Solution: choosing the strain along [001] under uniaxial stress that gives TiGa (P4/mmm) its wanted transverse strain

Sought is the strain along [001] under uniaxial stress that brings the transverse strain of TiGa (P4/mmm) to 0.6 %, to within 0.1 %, as calculated with PBE in CP2K 2026.2. Only the following settings are available: -2.4, -1.2, +1.2 and +2.4 %.

Run one is made at -1.2 % and gives 0.4 %.

Here the value is too low. It is known that a crystal that is stretched in one direction usually shrinks across it, so -2.4 % is chosen next. The run gives 0.9 %. Neither -2.4 % nor -1.2 % gives a result within the tolerance, although the target of 0.6 % lies between them and no setting exists in between. The nearer one is -1.2 %, which gives 0.4 %. Interpolating linearly, the target would be reached at about -1.7 %.